Calculations with PBEsol in VASP were used to determine at which biaxial strain in the (010) plane the density of Mg3B2O6 (Pnnm) comes to 3.297 g/cm³, within 0.010 g/cm³. Runs are available at -4.5, -3, -1.5 and 0 % and at no other settings, which means the setting in question can only be one of these.

Starting at 0 %, the calculation gives 3.101 g/cm³. It is known that stretching a crystal usually lowers its density. With the current value too low, this pointed the search toward -3 %, and the run there gave 3.233 g/cm³. From a straight line through the last two runs, the target should be reached at about -4.5 %. The next run is therefore made at -4.5 %, the nearest setting available, and gives 3.297 g/cm³. Since the value is within the tolerance, the search ends at this run, having used three runs in total.